At which thickness of a film with (11-20) faces does the surface energy of NbMo2CN2 (P3m1) reach 2.67 J/m², within 0.01 J/m²? Calculations with PBE in the unnamed code answer this question. For this search, the permitted settings are 4.4, 5.8, 7.3 and 8.8 Å and no others.

Starting at 7.3 Å, the calculation yields 2.55 J/m².

This is below the target, and one run does not show which way to go, so a second run is made at 5.8 Å. It gives 2.57 J/m².

The last step went the right way but not far enough, so the next run is at 4.4 Å, further on. It gives 2.67 J/m².

The target of 2.67 J/m² is met within the tolerance, and no further runs are needed.